We have 13 crystals of space group Amm2 and want one with an effective electron mass of 0.134 mₑ, give or take 0.020 mₑ. The effective electron mass is calculated with PBEsol, using GPAW, for one crystal at a time. From earlier calculations we already know the band gap of every candidate. These values are collected in the following table.

```
candidate    band gap (eV)
Sr2ScNbO6            1.592
ZnCd2HgS4            0.641
NaTaO3               2.286
ZnCdGe4O10           0.937
KYHf2S6              0.606
Si15Ge               0.429
ZrHf2Pb3O9           2.549
TaPb2SbO6            0.508
B8SbAsP6             0.931
Al4As3P              1.186
BaTiO3               2.074
Cd2Ag2AsPO8          0.441
ZnCdHg2S4            0.313
```

The search is guided by a trend seen in earlier results for crystals of space group Amm2, where a larger band gap mostly goes with a larger effective electron mass.

We begin with KYHf2S6, which gives 0.472 mₑ. To bring the result down, we pick a crystal with a smaller band gap, namely ZnCdHg2S4 at 0.313 eV. The calculation gives 0.051 mₑ. The linear estimate gives a band gap of about 0.371 eV. The nearest candidate left is Si15Ge, whose band gap is 0.429 eV, and its result is 0.261 mₑ. After three runs, the search ends without a match. The results so far, together with the rule that guided the search, place the wanted crystal at a band gap between 0.313 eV and 0.429 eV, but none of the untried candidates falls in that range. The closest result was that of ZnCdHg2S4, at 0.051 mₑ.